Calculations with SevenNet-0 in SevenNet were made, one candidate at a time, to find which of 11 crystals that contain oxygen had a Debye temperature of 458.4 K within 7.0 K.

The candidates, with their mean atomic mass as already known:

```
candidate  structure  mean atomic mass (u)
Li2NbBiO6        R-3                  41.2
Ti2N2O        Cmc2_1                  27.9
TaNbV2O10         P4                  38.3
YBiO3          P-3m1                  69.2
AlInCdO4         R3m                  45.5
Zn2In2O5    P6_3/mmc                  48.9
Sc2GaInO6        R32                  37.0
LaYGa2O6       P-3m1                  46.3
La3LuO6          R-3                  68.8
Sc3InO6           Pm                  34.6
Bi2SeO6         Ccce                  65.9
```

Among crystals that contain oxygen, earlier results had shown that the Debye temperature was mostly lower where the mean atomic mass was higher. The candidates were picked with this in mind.

The calculation for YBiO3, taken first, gave 278.3 K. This was too low, so a crystal with a lower mean atomic mass came next: Sc3InO6, whose mean atomic mass was 34.6 u. It gave 454.8 K. Its result matched 458.4 K within the tolerance, which made it the crystal looked for.